The search covers 11 gallium vacancies in crystals that contain nitrogen. Target: a defect formation energy of 6.54 eV, tolerance 0.04 eV. Each candidate is calculated separately with SevenNet-0 in SevenNet. Outward shift of the neighbours for each candidate, from earlier calculations:

| candidate | crystal structure | defect | mean outward shift of neighbours (Å) |
|---|---|---|---|
| GaInN2 | P3m1 | Ga vacancy (site 2 of 2), +2.4% biaxial strain in the (0001) plane, cell of 31 atoms | 0.3 |
| Ga2InN3 | P6_3mc | Ga vacancy (site 1 of 2), cell of 35 atoms | 0.4 |
| Al2Ga3N5 | Cm | Ga vacancy (site 1 of 3), cell of 29 atoms | 0.1 |
| AlGaIn2N4 | I-4 | Ga vacancy, cell of 31 atoms | 0.2 |
| AlGa4InN6 | P3m1 | Ga vacancy (site 2 of 4), cell of 35 atoms | 0.3 |
| GaN | wurtzite | Ga vacancy, cell of 35 atoms | 0.2 |
| ScGa2N3 | P6_3mc | Ga vacancy (site 1 of 2), cell of 47 atoms | 0.3 |
| Al3Ga2InN6 | P3m1 | Ga vacancy (site 1 of 2), cell of 35 atoms | 0.2 |
| GaAlN2 | P3m1 | Ga vacancy (site 1 of 2), cell of 31 atoms | 0.3 |
| ScAl2Ga3N6 | Cm | Ga vacancy (site 3 of 3), cell of 35 atoms | 0.2 |
| Ga3InN4 | P3m1 | Ga vacancy (site 3 of 3), cell of 31 atoms | 0.3 |

Guide for gallium vacancies in crystals that contain nitrogen: a larger outward shift of the neighbours mostly means a lower defect formation energy, according to earlier results. Candidate 1: the Ga vacancy in Al2Ga3N5. Result: 7.57 eV. The result is above the target, so the next candidate has a larger outward shift of the neighbours: the Ga vacancy in GaInN2, at 0.3 Å. It gives 6.57 eV. This crystal meets the target of 6.54 eV within tolerance. The search ends after two runs.